A target band gap among crystals of space group Pn-3m that contain oxygen

Which of 8 crystals of space group Pn-3m that contain oxygen has a band gap of 1.400 eV, within 0.080 eV? To find out, we calculate the band gap with r2SCAN+rVV10 in VASP 6.6.1 for one candidate after another. Before these calculations, all structures had been relaxed with r2SCAN. For all candidates the mean atomic mass is already known. It is listed here.

```
candidate	mean atomic mass (u)
Hg2O	139
In2O	82
LiAg3O2	60
Na3LiO2	18
Cu2O	48
LiCu3O2	38
Ag2O	77
K3LiO2	26
```

Earlier results for crystals of space group Pn-3m that contain oxygen show that those with a higher mean atomic mass mostly have a smaller band gap. This guides the choice of the next candidate.

For the first candidate, LiAg3O2, the band gap comes out as 0.000 eV.

The value lies below the target. The next candidate, Na3LiO2, has a lower mean atomic mass of 18 u and yields 3.069 eV.

A straight line through the last two results puts the target at a mean atomic mass of about 41 u. Of the remaining candidates, LiCu3O2 comes nearest (38 u), and it gives 0.000 eV.

A linear estimate from the last two results points to a mean atomic mass of about 29 u. The closest candidate left is K3LiO2, at 26 u. It gives 1.960 eV.

The search ends here without a match. Judging by the results so far and the rule that guided the search, the crystal we are looking for should have a mean atomic mass between 26 u and 38 u, but none of the candidates not yet computed falls in that range. The closest result came from K3LiO2, at 1.960 eV.